# Protocol: selecting one of the crystals that contain antimony by its minimum direct gap

Which of 9 crystals that contain antimony has a minimum direct gap of 4.128 eV, within 0.100 eV? I calculate the minimum direct gap candidate by candidate with r2SCAN+D3(BJ) in the unnamed code.

The table below lists the volume per atom of each candidate, taken from earlier calculations.

```json
[
  {"candidate": "BiSbTe2S (R3m)", "volume per atom (Å³)": 30.6},
  {"candidate": "LiSbO3 (R-3)", "volume per atom (Å³)": 11.1},
  {"candidate": "LuSbO4 (I4_1/a)", "volume per atom (Å³)": 12.0},
  {"candidate": "Ba2YSbO6 (Fm-3m)", "volume per atom (Å³)": 14.9},
  {"candidate": "Ta3SbO10 (Pmm2)", "volume per atom (Å³)": 13.7},
  {"candidate": "NbSbS4 (I-4)", "volume per atom (Å³)": 28.1},
  {"candidate": "InSbTe2Se (R3m)", "volume per atom (Å³)": 30.1},
  {"candidate": "Sb2Te3 (C2/m)", "volume per atom (Å³)": 33.2},
  {"candidate": "LaSbO4 (Pbcn)", "volume per atom (Å³)": 15.0}
]
```

Guide for the search: among crystals that contain antimony, earlier results show that a larger volume per atom mostly comes with a smaller minimum direct gap.

I start with LuSbO4. Its minimum direct gap comes out as 3.091 eV. The value is below the target. I move to LiSbO3, whose volume per atom is smaller (11.1 Å³), and obtain 4.069 eV. This crystal is the one I was looking for, so the search ends here.